### Density of VGe2BiS5 (P3m1) and the pressure required for a given value

This entry determines, by calculations with rVV10 in the unnamed code, the pressure that brings the density of VGe2BiS5 (P3m1) to 5.01 g/cm³ within 0.02 g/cm³. The available runs are limited to the settings 0, 1.5, 3 and 6 GPa.

Starting at 6 GPa, one obtains 5.27 g/cm³. The value so far is too high. Since pressure raises the density, the next setting is 3 GPa, which gives 5.06 g/cm³. Since the last step helped but fell short, the setting is taken further, to 0 GPa, where the result is 4.80 g/cm³. With the target between the values for 0 GPa and 3 GPa, the next calculation is made at 1.5 GPa, yielding 4.94 g/cm³. No available setting meets the target. Settings 1.5 GPa and 3 GPa are adjacent and bracket 5.01 g/cm³, yet both miss it by more than the tolerance. The nearer result, 5.06 g/cm³, comes from 3 GPa, and a straight line between the two results crosses the target at roughly 2.4 GPa.